### Candidates among crystals of four elements with a prescribed effective electron mass

Sought: a crystal among 11 crystals of four elements whose effective electron mass is 0.84 mₑ, within 0.02 mₑ. The effective electron mass is obtained with rVV10 in the unnamed plane-wave code, for one candidate at a time. Listed below, for each candidate, is the band gap as obtained in earlier calculations.

```
candidate	structure	band gap (eV)
InGeSb3S7	P3m1	0.6
SnH9C3Cl	P2_1/m	4.3
Sn4NClF4	Cm	1.7
H4CN2O	P2_12_12	4.9
PbH9C3I	P2_1/m	2.8
GaB3P2N2	Pmm2	0.6
Ga4Te2SeS	Cm	0.3
AlB2AsN2	Cm	1.2
Sc2GeTe2S2	R3m	0.4
ZrTiSe3S3	Pm	0.4
Bi4Te2Se3S	Pm	0.6
```

A trend known from earlier results for crystals of four elements was used: a larger band gap mostly goes with a larger effective electron mass.

The first candidate is GaB3P2N2, and its effective electron mass comes out as 0.51 mₑ.

The last value lies below the target. Moving to a larger band gap, PbH9C3I (2.8 eV) is calculated, and 0.66 mₑ is obtained.

With the result too low, SnH9C3Cl is taken next, as its band gap of 4.3 eV is larger. It gives 0.59 mₑ.

Against expectation, SnH9C3Cl gives a value further from the target. The band gap thus does not account for everything, and further candidates are calculated. A crystal with a larger band gap is required, as the last value is too low. H4CN2O, whose band gap is 4.9 eV, yields 0.84 mₑ.

The target of 0.84 mₑ is matched within the tolerance by this crystal, and the search was closed after four runs.